My aim is a crystal among 11 crystals of three elements with a band gap of 1.982 eV, give or take 0.100 eV. I run PBE0 calculations in VASP 6.6.1 for one candidate after another. All structures were relaxed beforehand with PBE+D3(BJ), and I kept them fixed for the calculations reported here. Here is the mean atomic mass of every candidate, known in advance.

```
candidate,mean atomic mass (u)
HfSn3Te8 (P-3m1),129.62
Ga3InSe4 (P3m1),79.98
Bi4SeS5 (Pm),107.52
Ga3InTe4 (P3m1),104.30
MgZnCl4 (C2/m),38.58
Ga3InS4 (P3m1),56.53
W2Se3S (P3m1),106.11
HfTeSe (P2/m),128.35
Mo2Se3S (P-6m2),76.81
SbSBr (Pnma),77.91
Mo4Te5S3 (Pm),93.17
```

I used a trend from earlier results for crystals of three elements. Those with a higher mean atomic mass mostly have a smaller band gap. I started with SbSBr. Its band gap comes out as 3.000 eV. Since the result is too high, I moved to Mo4Te5S3, whose mean atomic mass is higher at 93.17 u. The result is 1.744 eV. From a linear estimate over the last two runs, the mean atomic mass should be about 90.28 u. The closest remaining candidate is Ga3InSe4 at 79.98 u, which gives 2.053 eV. I therefore ended the search here, since this is the crystal I set out to find.